**Density of ScAlIn4N6 (Cm) as a function of strain along [100] under uniaxial stress**

At which strain along [100] under uniaxial stress does the density of ScAlIn4N6 (Cm) come to 5.792 g/cm³, within 0.004 g/cm³? Calculations with PBE in VASP are used to answer this. The available settings are limited to -2, -1, 0, +1 and +2 %.

A first run at +1 % yields 5.727 g/cm³.

The value so far is too low. Since stretching a crystal usually lowers its density, the next setting is −1 %, which gives 5.770 g/cm³.

The last two runs define a straight line that meets the target at about −2.0 %. Running at the nearest available setting, −2 %, gives 5.793 g/cm³.

This meets the target within the tolerance. The search ends after three runs.